This workflow looks for the strain along [11-20] under uniaxial stress that brings the volume per atom of Sc2GaInO6 (R3) to 11.30 Å³, allowing a deviation of 0.01 Å³, and answers the question with PBEsol calculations in VASP 6.6.1. Runs are possible only at the following settings: -2.4, -1.2, 0, +1.2 and +2.4 %.

A first calculation at 0 % yields 11.38 Å³. The value obtained so far is too high. Because stretching a crystal usually gives it more volume, the search moves to -2.4 %, which gives 11.30 Å³. With this, the target of 11.30 Å³ is met within the tolerance, and no further runs are needed.